**Selecting one of the crystals that contain zinc by volume per atom**

Which of 13 crystals that contain zinc has a volume per atom of 13.2 Å³, within 0.6 Å³? I calculated the volume per atom with vdW-DF-cx in SIESTA 5.4.2, one candidate at a time.

The mean atomic mass of each candidate is already known and is listed below.

```
candidate    structure  mean atomic mass (u)
ZnCdAs4           F222                  79.6
ZnSnS2            P4mm                  62.1
Mg2Zn3Te4Se        R3m                  83.4
Zn2Au           I4/mmm                 109.2
HgZnTe2           P3m1                 130.3
Zn2In2S5           R3m                  57.9
Mg3Zn2CdO6          Pm                  34.3
Mg2ZnCdSe4          Cm                  67.8
Mg4ZnCdAs4          Pm                  57.5
MgZn4Se2S3         R3m                  54.0
Mg3Zn2Cd3S8       C2/m                  49.8
ZnAg2SnS4        I-42m                  66.0
Mg3Zn2O5          R-3m                  28.4
```

I relied on a trend seen in earlier results for crystals that contain zinc: where the mean atomic mass is higher, the volume per atom is mostly larger as well.

My first calculation was for Zn2In2S5. The result is 22.3 Å³.

Too high, so I looked for a lower mean atomic mass and took Mg3Zn2O5 (28.4 u). The result is 9.7 Å³.

The linear estimate from the last two results is a mean atomic mass of about 36.6 u. Among the remaining crystals, Mg3Zn2CdO6 with 34.3 u is nearest, and its result is 12.9 Å³.

This crystal is the one I was looking for.